Calculations with WC in GPAW 26.7.0 are used to establish the strain along [001] under uniaxial stress that gives LuBi (rock salt) a density of 11.021 g/cm³, to within 0.007 g/cm³. Calculations are available only at the settings -1.5, -1, -0.5 and 0 %.

A first calculation is made at -0.5 %, with the result 11.067 g/cm³. Because stretching a crystal usually lowers its density, a value that is too high indicates on which side the search should continue. Accordingly, 0 % is tried next, and 11.023 g/cm³ is obtained. The result agrees with the target, 11.021 g/cm³, to within the tolerance. The search is therefore stopped.